# Finding the thickness of a hydrogen-capped film with (001) faces that gives Ge (diamond) a chosen ionisation energy

The task: find the thickness of a hydrogen-capped film with (001) faces at which Ge (diamond) has an ionisation energy of 5.123 eV, to within 0.030 eV. We compute with PBE in VASP 6.6.1. Runs are possible at 4.3, 5.8, 7.2 and 8.6 Å, and at no other setting.

The search begins at 7.2 Å, which gives 4.992 eV. The value is too low. A single run cannot show the direction, so a second run at 8.6 Å follows and gives 4.830 eV. That moves away from the target, so the next run is at 5.8 Å, in the opposite direction, and yields 5.130 eV. That is close enough to the target 5.123 eV, and the search ends. It takes three runs in total.